## Biaxial strain in the (001) plane as a control on the effective hole mass of LiPN2 (I-42d)

Using r2SCAN in GPAW 26.7.0, we look for the biaxial strain in the (001) plane that brings the effective hole mass of LiPN2 (I-42d) to 1.277 mₑ, allowing a tolerance of 0.006 mₑ. Before these calculations, the crystal structures had been relaxed with PBE. It should be kept in mind that the calculations were restricted to -1.5, -1, -0.5 and 0 %.

Starting at 0 %, the result is 1.240 mₑ. A value that is too low at the very end of the range leaves only one direction open. The search accordingly moves to -1 %, where the result is 1.314 mₑ.

A straight line through the last two runs reaches the target at about -0.50 %. The nearest available setting is -0.5 %, which gives 1.274 mₑ. That result is close enough to the target, so no further runs are needed. In total the search took three runs.

The following table summarizes each of the runs described above, in order of execution.

```
strain (%)  hole mass (mₑ)
0                    1.240
-1                   1.314
-0.5                 1.274
```